At which biaxial strain in the (0001) plane does the maximum atomic spin moment of Mn2SbPSe6 (R3) reach 3.796 μB, within 0.010 μB? This section answers the question with rVV10 calculations in the unnamed plane-wave code. Calculations are available only at -2.4, -1.2, 0, +1.2 and +2.4 %.

A first calculation at 0 % yields 3.758 μB.

The value falls short of the target, but one run alone does not reveal the direction to go. A second run at −1.2 % gives 3.711 μB.

A linear estimate from the last two runs places the target near +1.0 %. The closest setting that can be used is +1.2 %, and it yields 3.800 μB.

With this result inside the tolerance, the search is complete.